Among 12 crystals that contain cadmium, a crystal with a volume per atom of 26.9 Å³ is sought, within a tolerance of 0.6 Å³. Each candidate is calculated in turn, with PBE+D3(BJ) in CP2K. For all candidates, the mean atomic mass is available in advance. The values are as follows.

```json
[
  {"candidate": "Cd2PCl", "structure": "R3m", "mean atomic mass (u)": 72.81},
  {"candidate": "Cd2PbSe3", "structure": "I-4m2", "mean atomic mass (u)": 111.49},
  {"candidate": "MgCdGe2As4", "structure": "P222_1", "mean atomic mass (u)": 72.71},
  {"candidate": "CdPbTeSe", "structure": "Amm2", "mean atomic mass (u)": 131.55},
  {"candidate": "Zn6Cd2Te2SeS5", "structure": "Cmm2", "mean atomic mass (u)": 69.47},
  {"candidate": "CdS", "structure": "wurtzite", "mean atomic mass (u)": 72.23},
  {"candidate": "Zn3CdTe2Se2", "structure": "Cmm2", "mean atomic mass (u)": 90.21},
  {"candidate": "CdGeAs2", "structure": "I-42d", "mean atomic mass (u)": 83.72},
  {"candidate": "LiCd", "structure": "Fd-3m", "mean atomic mass (u)": 59.67},
  {"candidate": "CaCdAsI", "structure": "Pmm2", "mean atomic mass (u)": 88.58},
  {"candidate": "BaMgCdTeO6", "structure": "F-43m", "mean atomic mass (u)": 49.76},
  {"candidate": "Cd4TeSeS2", "structure": "Pm", "mean atomic mass (u)": 90.04}
]
```

In earlier work on crystals that contain cadmium, crystals with a higher mean atomic mass have mostly shown a larger volume per atom. The next candidate is chosen with this in mind. First, BaMgCdTeO6 was calculated, giving 13.1 Å³. Too low. Following the rule of thumb, Zn3CdTe2Se2 was chosen next for its higher mean atomic mass of 90.21 u, and it gave 27.1 Å³. This identifies the crystal in question, and no further candidates were examined.